At which strain along [110] under uniaxial stress does the band gap of GaP (zinc blende) come to 1.12 eV, within 0.02 eV? I answered this with PBE calculations in GPAW. The settings are limited to 0, +1.5, +3 and +4.5 %, so any run has to use one of them.

The first run, at 0 %, gave 1.47 eV.
Starting from the extreme setting gave a result above the target, so there was only one direction left to go. I moved to +3 %, and the result was 1.23 eV.
The last two runs put the target at about +4.4 % on a straight line. At +4.5 %, the nearest available setting, I got 1.11 eV.
Since this lies within the tolerance, no further runs were needed. The search took three runs in total.